Selecting among crystals that contain nitrogen by effective hole mass

Calculations with revPBE in VASP are used to search 8 crystals that contain nitrogen for one with an effective hole mass of 0.310 mₑ, within 0.010 mₑ. Only one candidate is calculated at a time. The table below lists the band gap of the candidates, taken from earlier calculations.

| candidate | band gap (eV) |
|---|---|
| YSc2GaN4 (I4/mmm) | 0.601 |
| Zr3Si3N8 (R-3m) | 1.105 |
| ZrSi3Ge2N8 (R-3m) | 0.709 |
| Zr2Si3GeN8 (R-3m) | 2.203 |
| YSc2AlN4 (I4/mmm) | 0.456 |
| InBN2 (P3m1) | 0.744 |
| AlBAsN (R3m) | 0.395 |
| Sc2AlN3 (I4/mmm) | 0.357 |

Among crystals that contain nitrogen, a larger band gap has mostly been found to go with a larger effective hole mass. The choice of candidates is guided accordingly.

The first candidate is ZrSi3Ge2N8, and its effective hole mass is found to be 0.428 mₑ. The value lies above the target. A candidate with a smaller band gap is therefore needed, and AlBAsN, with 0.395 eV, is calculated, giving 0.304 mₑ. This crystal meets the target within the tolerance, and no further candidates are examined after two runs.